## Screening of crystals that contain nickel for a target mean nearest-neighbour distance

Which of 12 crystals that contain nickel has a mean nearest-neighbour distance of 2.4600 Å, within 0.0100 Å, is determined by calculating the mean nearest-neighbour distance for one candidate at a time with PBEsol in Quantum ESPRESSO 7.5.

The mean atomic mass is already known for each candidate and is listed below.

```
candidate   structure  mean atomic mass (u)
Ni2Au            Immm                104.79
Mg3Ni3P4        P-43m                 37.29
Al4NiCu          C2/m                 38.36
NiPt2Si6         Immm                 68.60
Ni4CuAgTe8      F-43m                101.93
NiRuSi2        Pmn2_1                 53.98
BeAlNi2       Heusler                 38.35
Co2NiCu          R-3m                 60.03
Mg2NiAgSb2      P-4m2                 76.45
BaNiAgP2        I-4m2                 73.17
GaNiCu           P3m1                 63.99
CoNi5Cu2           Pm                 59.94
```

For crystals that contain nickel, earlier results indicate that the mean nearest-neighbour distance is mostly larger where the mean atomic mass is higher. Candidates are chosen accordingly. The first candidate is Mg3Ni3P4, with a calculated mean nearest-neighbour distance of 2.3332 Å. A higher mean atomic mass is sought because the last value is too low. The candidate Co2NiCu (60.03 u) is taken and gives 2.4450 Å. From a straight line through the two most recent points, a mean atomic mass of about 63.08 u is expected to meet the target. Among those left, GaNiCu (63.99 u) is nearest, and its result is 2.4605 Å. This result is close enough to 2.4600 Å, and the crystal is taken as the one sought. In total, three runs were made.